Search among crystals that contain potassium for a given minimum direct gap

Among 8 crystals that contain potassium, one with a minimum direct gap of 5.0 eV, within 0.1 eV, is sought. The minimum direct gap is obtained with PBE in GPAW 26.7.0, one candidate per run. The following table gives the known mean atomic mass of each candidate.

```
candidate  structure  mean atomic mass (u)
KNaCl2          R-3m                    33
KLiPdBr4        Pmmm                    67
KAg2AsO4       I-42m                    49
KBr        CsCl type                    60
KNa2AuO2        Pnnm                    52
K2SrSnCl6     P4/mmm                    50
K4CdAs2         R-3m                    60
K3SbS4        Cmc2_1                    46
```

The candidates are crystals that contain potassium. For such crystals that contain potassium, earlier results link a higher mean atomic mass with a smaller minimum direct gap in most cases. The choice relies on this link.

Starting with K2SrSnCl6, the result is 1.7 eV.

To bring the value up, K3SbS4 is calculated next, with a lower mean atomic mass of 46 u. It yields 2.1 eV.

Since the value is below the target, a crystal with a lower mean atomic mass is chosen next. This is KNaCl2 (33 u), which gives 5.0 eV.

With this result the target of 5.0 eV is met, and the search stops after three runs.